The aim is to find the pressure that gives CsPbHCO3 (P-6m2) a minimum direct gap of 0.971 eV, to within 0.010 eV. We run calculations with PBEsol in Quantum ESPRESSO 7.5 to find it. The runs are limited to 0, 1.5, 3 and 4.5 GPa.

We start at 0 GPa. The result is 1.141 eV.

The search started at one end of the range, and the result was too high. That leaves only the settings on one side. I chose 1.5 GPa for the next run. The result was 1.055 eV.

We draw a straight line through the last two results. It meets the target at about 3.0 GPa. So we run at 3 GPa, the closest available setting, and get 0.974 eV.

This is within the tolerance of the target, so the search ends.